Among 15 crystals that contain boron, we look for one with a bulk modulus of 84 GPa, to within 8 GPa. Calculations use PET-OMAD-S in UPET 0.3.1, one candidate per run.

For each candidate, the formation energy from earlier calculations is listed here.

| candidate | formation energy (eV/atom) |
|---|---|
| GaBAs2 (R3m) | 0.04 |
| GaBN2 (R3m) | -0.59 |
| B4SbAs3 (P-43m) | 0.12 |
| Al2BAsP2 (I-4m2) | -0.24 |
| HfTi2B6 (R-3m) | -1.08 |
| B12Bi2SbAs3P6 (Pm) | 0.03 |
| BAs (zinc blende) | -0.02 |
| YB2 (P6/mmm) | -0.63 |
| CuBTe2 (I-42d) | 0.16 |
| GaBP2 (R3m) | -0.18 |
| Nb2BAs (P6_3/mmc) | -0.74 |
| MgHf2B6 (R-3m) | -0.73 |
| Ga3In4BSb8 (P3m1) | 0.05 |
| WMoB4 (R-3m) | -0.43 |
| NbMo2B6 (R-3m) | -0.48 |

Earlier results for crystals that contain boron point to a trend. A higher formation energy mostly comes with a lower bulk modulus, so we pick candidates accordingly. We start with GaBP2. Its bulk modulus comes out as 108 GPa. That result is too high, so a crystal with a higher formation energy comes next: BAs, whose formation energy is -0.02 eV/atom. It gives 134 GPa. The rule of thumb fails for BAs, whose result moved away from the target. The formation energy alone does not settle it, so we keep going. As the result exceeds the target, the search turns to a crystal with a higher formation energy, namely CuBTe2 (0.16 eV/atom), and obtains 78 GPa. This crystal meets the target, and the search ends after three runs.